The question here concerns NbMo3S8 (Imm2): for what biaxial strain in the (001) plane is its density equal to 5.00 g/cm³, within 0.01 g/cm³? I address it with PBE+D3(BJ), as implemented in VASP. Calculations are available only at the following settings: -1, -0.5, 0, +0.5 and +1 %.

The first run, at -0.5 %, gives 5.08 g/cm³. The search has so far produced a value that is too high. As stretching a crystal usually lowers its density, the setting to try next is 0 %. Its result is 5.04 g/cm³.

From the last two runs, a linear estimate puts the target at roughly +0.50 %. At +0.5 %, the nearest available setting, the result is 5.00 g/cm³. This meets the target of 5.00 g/cm³ within the tolerance, which concludes the search.